Calculations with PBE in ABINIT 10.8.3 were used to find at which strain along [111] under uniaxial stress the transverse strain of AgTe3 (Im-3m) came to 0.3 %, within 0.1 %. Runs were possible only at -1.5, -0.75, +0.75 and +1.5 %.

At +0.75 %, the first result was -0.3 %.

The value so far was too low. Since a crystal that is stretched in one direction usually shrinks across it, the next run used -0.75 %, which gave 0.3 %.

Since this lay within the tolerance, the search was complete.